Which of 8 crystals that contain indium has a Debye temperature of 303 K, within 20 K? The Debye temperature was calculated with PBEsol in VASP, one candidate at a time. Below are the candidates with their mean atomic mass, a property known in advance.

| candidate | structure | mean atomic mass (u) |
|---|---|---|
| InNi2Cu | P4/mmm | 74 |
| YScInN3 | Pmmm | 48 |
| AlGa2InAs4 | P-4m2 | 73 |
| TaInNi2 | Heusler | 103 |
| CaIn | CsCl type | 77 |
| ZnGaInTe4 | I-4 | 109 |
| YScAlInO6 | R3 | 37 |
| InTlPt | half-Heusler | 171 |

Earlier results for crystals that contain indium show that those with a higher mean atomic mass mostly have a lower Debye temperature. This guides the choice of the next candidate. Starting with YScAlInO6, the calculated Debye temperature is 568 K. Above the target, so the search turns to a higher mean atomic mass. For TaInNi2, with a mean atomic mass of 103 u, the result is 310 K. So this is the crystal we were after, and no further candidates need checking.